We are looking among 9 crystals that contain iridium for one with a longitudinal speed of sound of 4.58 km/s, give or take 0.05 km/s. Candidates are calculated one by one with PET-OMat-S in UPET 0.3.1. From earlier calculations, the candidates have the following values of volume per atom:

```
candidate    structure  volume per atom (Å³)
Al3NiRhIr         P4mm                 13.11
Co2PdIrSi4          Pm                 13.18
Ni3IrRu4          Fmm2                 12.90
CoIr2Si6         P-3m1                 14.71
Al4NiIr2Ru        Pmmm                 13.25
Ni3IrSi4            Pm                 12.84
Al4RhIr3         Im-3m                 13.65
Pt2Ir2Si3Ge         Pm                 15.28
Ta5NbPtIr         Pmm2                 17.37
```

The choice is guided by earlier results for crystals that contain iridium, where a larger volume per atom usually came with a lower longitudinal speed of sound. The first candidate is Co2PdIrSi4, and its longitudinal speed of sound comes out at 5.84 km/s. Since the value is too high, we try Ta5NbPtIr, which has a larger volume per atom of 17.37 Å³. Result: 4.58 km/s. This crystal fits the requirement, which wraps up the search after two runs.